Aim of these runs: find the share of Li replaced by Cs at which the density of LiF (rock salt) comes to 2.621 g/cm³ within 0.090 g/cm³. Method: PBEsol, program: Quantum ESPRESSO. The settings available to me are 0, 25, 50, 75 and 100 %, and no others.

The first setting I try is 25 %. Result: 2.902 g/cm³.

That is too high, and one run does not tell me which way to move, so I try 0 % next. It gives 2.679 g/cm³. The result matches the target of 2.621 g/cm³ closely enough, so I end the search.